Finding the biaxial strain in the (001) plane that gives Al2In3P5 (I-4m2) a chosen density

The question now is at which biaxial strain in the (001) plane the density of Al2In3P5 (I-4m2) reaches 3.91 g/cm³, to within 0.01 g/cm³. I answer it with PBEsol calculations in VASP 6.6.1. For this question I work with the settings -2, -1, 0, +1 and +2 % only, because those are the ones at which a run can be done.

I begin at 0 %, which gives 3.94 g/cm³.

So far the result is too high, and I know that stretching a crystal usually lowers its density. That points me to +1 %. It gives 3.91 g/cm³. This is near enough to 3.91 g/cm³, and the search is finished.